Pressure required for a given band gap of SrCaTiSnO6 (Pmmm)

For SrCaTiSnO6 (Pmmm), the pressure is varied until the band gap equals 3.01 eV within 0.01 eV. Each run uses PBE in VASP. Before these calculations, all structures had been relaxed with PBEsol. The available settings are restricted to 0, 2.5, 5, 7.5 and 10 GPa.

A first calculation at 2.5 GPa gives 2.97 eV.

Below target. To find the direction, the next run is made at 5 GPa, which gives 3.01 eV. This meets the target of 3.01 eV within the tolerance, and the search is complete after two runs.